The target is a mean nearest-neighbour distance of 2.523 Å for WMoS4 (single layer), within 0.020 Å. The corresponding share of S replaced by Te is located by a sequence of PBE calculations in GPAW 26.7.0. The available runs are restricted to 0, 25, 50, 75 and 100 %, and no intermediate settings can be computed.

The search begins at 25 %, where the value is 2.465 Å.
This is below the target. To establish which way the value changes, a second run is made at 50 %, with the result 2.513 Å.
This value meets the target of 2.523 Å within the tolerance, and no further run is needed.